Searching among crystals that contain cadmium for a target bulk modulus

The question here is which of 13 crystals that contain cadmium has a bulk modulus of 151.69 GPa, within 4.00 GPa. The bulk modulus is calculated for one candidate at a time with PBEsol in GPAW. Listed in the following table is the volume per atom of each candidate, as obtained in earlier calculations.

```
candidate	structure	volume per atom (Å³)
NaAlCd2Te4	I-42m	33.8
Mg3CdTe2SeS	Pmm2	28.8
CdPdO2	P4/mmm	12.2
Cd4TeSeS2	P3m1	27.6
AlCd2AuTe4	I-42m	31.6
Cd3Mo	Cu3Au type	18.0
Cd2PI	P3m1	30.8
Mg2CdAg	Heusler	18.8
CdPbSe2	P4/mmm	25.3
KCdP	P4/nmm	24.9
YCd	CsCl type	25.0
ZnCdHgSe3	P3m1	26.4
CaCdF4	Cmmm	15.4
```

For crystals that contain cadmium, earlier results indicate that a larger volume per atom usually comes with a lower bulk modulus. The search uses this as a guide.

First, Mg3CdTe2SeS is calculated, giving a bulk modulus of 44.44 GPa.

With the value too low, CdPdO2 follows, having a smaller volume per atom of 12.2 Å³. It gives 149.37 GPa.

The tolerance is satisfied, which identifies this crystal as the one the search was looking for.